**Search over biaxial strain in the (0001) plane for a set volume per atom of LiBSe2 (P3m1)**

The task is to find the biaxial strain in the (0001) plane for which the volume per atom of LiBSe2 (P3m1) equals 16.9 Å³, allowing 0.1 Å³. Runs are done with revPBE+D3(BJ) in CP2K 2026.2. Calculations are limited to the settings -1.5, 0, +1.5 and +3 %.

Run 1, at 0 %, gives 17.3 Å³.
The result is too high, and stretching a crystal usually gives it more volume. Moved to -1.5 % accordingly, which gives 16.9 Å³.
This is close enough to 16.9 Å³, so the search ends here, after two runs.